**Searching crystals of space group Cm for a target longitudinal speed of sound**

We calculate the longitudinal speed of sound of 11 crystals of space group Cm with SevenNet-l3i5+D3(BJ) in SevenNet, one candidate at a time, until one comes within 0.1 km/s of 2.1 km/s.

From earlier calculations, the volume per atom of every candidate is already known:

```
candidate    volume per atom (Å³)
Mg8TeSeS6                   23.83
Cs3Rb5O4                    32.92
AlGa4As4P                   22.26
Al2GaIn3Sb6                 31.77
AlInSe3                     24.06
MgCd2HgSe4                  28.27
HfZn2SnO6                   12.45
In2Cd3SnO8                  14.56
Al3InO6                     10.66
In2SiGeO7                   12.67
AlInO3                      11.19
```

Among crystals of space group Cm, a larger volume per atom has mostly gone with a lower longitudinal speed of sound in earlier results, and the search uses this to choose candidates.

To begin, we calculate Al3InO6 and obtain 7.6 km/s.

Too high, so we pick a candidate with a larger volume per atom. Al2GaIn3Sb6 has 31.77 Å³ and gives 3.5 km/s.

We need to come down, so we try Cs3Rb5O4, whose volume per atom of 32.92 Å³ is larger. The calculation gives 2.1 km/s.

Since the value is within the tolerance, this is the crystal the search was meant to find.